# Adjusting the biaxial strain in its plane to reach a required maximum zone-centre phonon frequency without LO shift of PbCl2 (single layer)

A maximum zone-centre phonon frequency without LO shift of 159.07 cm⁻¹, within 1.00 cm⁻¹, is targeted for PbCl2 (single layer) by varying the biaxial strain in its plane. All runs were made in UPET 0.3.1 with PET-OMat-S. Calculations can be carried out at 0, +1.5, +3 and +4.5 % only.

At 0 %, a value of 174.30 cm⁻¹ is obtained. A result that is too high at the edge of the range leaves only one direction open. Accordingly, +3 % was chosen next, giving 158.62 cm⁻¹. That lies within the tolerance, and no further runs were needed.